## Finding a target band gap among crystals that contain silicon

We look for a band gap of 3.426 eV, within 0.100 eV, among 10 crystals that contain silicon. Each candidate is calculated in turn with PBEsol in CP2K. Structural relaxation was done first, with r2SCAN, and the calculations here were run on the resulting structures.

Below, the candidates are listed with their known mean atomic masses.

```
candidate          mean atomic mass (u)
Ni2Pt2SiGe3 (Pm)                   94.2
PdRuSi2 (P2_1)                     65.9
CoNiSi2 (Pmn2_1)                   43.4
SiGeO4 (Pnc2)                      27.5
Re2SiGe (P2_1)                    118.3
HfTiSiGe (P2_1/m)                  81.8
Hf2SiGeO8 (Cmmm)                   48.8
SiGeO4 (P2_1)                      27.5
SiGe (Cm)                          50.4
Si3Sn3N8 (P-6)                     39.5
```

To choose among the candidates, we use what earlier results show for crystals that contain silicon: a higher mean atomic mass mostly comes with a smaller band gap.

First calculated: CoNiSi2, giving 0.000 eV. The value falls short, so the next choice is SiGeO4 (Pnc2), with a lower mean atomic mass of 27.5 u. It comes out at 3.357 eV. That matches the target 3.426 eV within the tolerance, and the search ends after two runs.